We seek the volume per atom at which CdO (rock salt) has a band gap of 0.68 eV, within 0.02 eV. The answer comes from HSE06 calculations in the unnamed code. Only the settings 12.56, 12.969, 13.652, 13.788 and 14.198 Å³ are available for runs.

First, a run at 13.652 Å³. It gives 0.78 eV. The result exceeds the target. We need a second point to find the direction. At 13.788 Å³ we get 0.76 eV.

A linear estimate from the last two runs points to about 14.33 Å³. We run the closest setting, 14.198 Å³, and get 0.69 eV. The search ends here. The setting 14.198 Å³ gives 0.69 eV, which meets the target.